### Finding a target electron affinity among films that contain oxygen

I looked among 11 films that contain oxygen for an electron affinity of 2.783 eV, within 0.100 eV. The electron affinity was calculated for one candidate after another, with PBE in GPAW. The crystal structures come from an earlier relaxation with PBEsol.

Values of the band gap from earlier calculations are available for all candidates. They are listed here.

```
candidate	crystal structure	film	band gap (eV)
Ga2O3(10-11)	R-3c	4.1 Å	2.33
ZnO(001)	rock salt	4.3 Å	0.84
Al3GaO6(11-20)	R-3	4.8 Å	2.92
CaHfO2F2(11-20)	R3m	7.4 Å	4.16
LiAlO2(11-20)	R-3m	4.2 Å	2.52
ZrHfO4(001)	P2_1	10.5 Å	2.21
In2SiSnO7(010)	Cm	13.3 Å	1.95
Zn3Te2O(10-10)	–	11 Å, O at the surface	0.67
AlGaO3(0001)	R-3	13.3 Å	3.80
TiZnO3(10-11)	R-3	8.4 Å	2.79
Ti2SeO3(001)	–	9 Å, Se at the surface	1.67
```

For films that contain oxygen, earlier results indicate that a larger band gap mostly goes with a smaller value of electron affinity, and I chose the candidates with this in mind.

The first candidate is Zn3Te2O(10-10), and its electron affinity comes out as 4.327 eV. That is too high, so I turned next to a crystal with a larger band gap: In2SiSnO7(010), whose band gap is 1.95 eV. It gives 4.825 eV. Here the result for In2SiSnO7(010) went against the rule of thumb, away from the target. Since the band gap does not settle it, the search continues. Since the result is too high, the next candidate has a larger band gap. I chose AlGaO3(0001) (3.80 eV), which gives 2.772 eV. This crystal meets the target of 2.783 eV, and I ended the search here.